The goal is to find, among 14 crystals of space group Pmn2_1, one with a minimum direct gap of 2.19 eV to within 0.10 eV. We compute the minimum direct gap candidate by candidate, using PBE0@PBE in GPAW. Just so it's clear where the structures come from, they had been relaxed with PBEsol beforehand, not with the method used for these values.

Here is the mean atomic mass of each candidate, which is already known:

```
candidate  mean atomic mass (u)
TaAsO4                     53.3
GaAlP2                     39.7
GaInTeS                    86.1
CdPbSe2                   119.4
YTaO4                      55.6
GaAl3N4                    25.8
LiSbBr2F2                  54.4
CdTeO4                     50.7
Zn3WN4                     54.5
TaBiO4                     75.7
LiBiTeSe                  105.6
TaSbO4                     61.1
GaInP2                     61.6
CdSeO4                     42.6
```

Earlier results for crystals of space group Pmn2_1 show that those with a higher mean atomic mass mostly have a smaller minimum direct gap, so we use that to choose. We start with YTaO4, whose minimum direct gap comes out as 6.96 eV. That is too high, so a crystal with a higher mean atomic mass comes next: CdPbSe2, with a mean atomic mass of 119.4 u. It gives 2.06 eV. The result lies below the target. The next candidate therefore has a lower mean atomic mass, namely LiBiTeSe at 105.6 u, and gives 2.11 eV. This is the crystal that meets 2.19 eV, and we stop.